Screening crystals of space group P-43m that contain carbon for a target longitudinal speed of sound

Search among 10 crystals of space group P-43m that contain carbon for a longitudinal speed of sound of 13.1 km/s, tolerance 0.3 km/s. Method: r2SCAN in the unnamed plane-wave code, one candidate per run. Volume per atom for each candidate, known from earlier calculations:

| candidate | volume per atom (Å³) |
|---|---|
| Ge3C5 | 10.17 |
| Ge5C3 | 14.37 |
| SiSn3C4 | 14.42 |
| SnC7 | 8.09 |
| GePb4C3 | 21.75 |
| MgBe7C4 | 7.55 |
| GeSn4C3 | 18.89 |
| GeC7 | 7.14 |
| Si3SnC4 | 11.59 |
| Sn5C3 | 20.30 |

Guide for the choice: among crystals of space group P-43m that contain carbon, a larger volume per atom has mostly come with a lower longitudinal speed of sound in earlier results. The first run is on Si3SnC4. It gives 9.6 km/s. Too low, so we look for a smaller volume per atom. GeC7 has 7.14 Å³. It gives 13.0 km/s. That matches the target of 13.1 km/s. This is the crystal sought.